### Screening crystals of space group I4/mmm for a given maximum atomic spin moment

The aim is to find, among 13 crystals of space group I4/mmm, one with a maximum atomic spin moment of 6.61 μB (tolerance 0.20 μB). Each candidate is calculated in turn with PBE+U in VASP.

The volume per atom of each candidate is known from earlier calculations and listed below.

| candidate | volume per atom (Å³) |
|---|---|
| Eu3Pt4Ge16 | 21.3 |
| K2NaMnF6 | 15.2 |
| Ba2SrCr2O6 | 15.2 |
| Sr4Ti2MnO10 | 12.8 |
| Ba2MnTl2O6 | 16.6 |
| Sr5Ni2BiO10 | 14.4 |
| Y2Mn3Ag2O10 | 11.7 |
| Gd2Ga10Pd | 19.6 |
| Sr2Tl2FeO6 | 15.1 |
| Ba2SrCo2O6 | 15.1 |
| Li3Ni4O4F3 | 9.0 |
| Cs2CrCuF6 | 18.2 |
| EuMn4Al8 | 15.6 |

Earlier results for crystals of space group I4/mmm show that those with a larger volume per atom mostly have a larger maximum atomic spin moment, which guides the choice. The first candidate is Li3Ni4O4F3, with a maximum atomic spin moment of 1.75 μB. Below the target, hence Cs2CrCuF6 next, whose volume per atom of 18.2 Å³ is larger. Result: 2.93 μB. Since the value is too low, we pick Eu3Pt4Ge16 with its larger volume per atom (21.3 Å³) and obtain 6.75 μB. That matches 6.61 μB within tolerance, and this crystal is the one looked for, found after three runs.